**Finding the biaxial strain in the (100) plane that gives Y2PCl3 (P4/mmm) a chosen mean nearest-neighbour distance**

Calculations with PBEsol, run in VASP 6.6.1, can tell us at which biaxial strain in the (100) plane the mean nearest-neighbour distance of Y2PCl3 (P4/mmm) comes to 2.62 Å, within a tolerance of 0.01 Å. Only the following settings can be computed: -4.5, -3, -1.5 and 0 %.

Starting at 0 %, the calculation returns 2.66 Å.

It is known that stretching a crystal usually moves its atoms apart. Because the result obtained so far is too high, the next run uses -1.5 %, and it yields 2.62 Å.

The value now falls within the accepted range around the target, so the search is complete after two runs.